**Crystals of space group P31m: screening for a given Debye temperature**

The question is which of 12 crystals of space group P31m has a Debye temperature of 209.17 K, within 10.00 K. I calculated candidates one at a time using SevenNet-0 in SevenNet.

This table gives the mean atomic mass of each candidate, known before the search.

\begin{tabular}{lr}
\hline
candidate & mean atomic mass (u) \\
\hline
Al5GaAs3P3 & 44 \\
GaIn5As2N4 & 71 \\
Lu2YBi3O9 & 81 \\
In6SbAs2P3 & 88 \\
Mg3Zn2CdSe3S3 & 54 \\
LuY2Bi3O9 & 75 \\
Al5GaAs2N4 & 34 \\
Hf2TiSi3C6 & 47 \\
TaNb5C3N3 & 60 \\
Al3In3SbAs3P2 & 69 \\
Mg2Zn3CdO6 & 38 \\
Mg3ZnCd2Se3S3 & 58 \\
\hline
\end{tabular}

Earlier results for crystals of space group P31m show that those with a higher mean atomic mass mostly have a lower Debye temperature. I used this to guide the choice.

The first candidate is Al5GaAs2N4, and its Debye temperature comes out as 412.86 K. To bring the value down I chose Al3In3SbAs3P2, with a higher mean atomic mass (69 u). It gives 254.79 K. By a straight line through the two latest results, the target lies near a mean atomic mass of 79 u. So next is Lu2YBi3O9, at 81 u: 203.39 K. This crystal is the match, and the search is finished after three runs.